Finding the number of layers that gives WSe2 (P6_3/mmc) the minimum direct gap we want

Here is how I looked for the number of layers that brings the minimum direct gap of WSe2 (P6_3/mmc) to 1.453 eV, within 0.004 eV. All runs used rVV10 in Quantum ESPRESSO. The setup allows runs at 1, 2, 3 and 4 layers, but not at any other setting.

The first run, at 2 layers, gave 1.478 eV. Since the value was too high and a single run gives no direction, I tried 1 layer next and got 1.527 eV. That went the wrong way, so I tried 3 layers, on the other side. It gave 1.455 eV. This lands close enough to the target of 1.453 eV, and the search ended after three runs.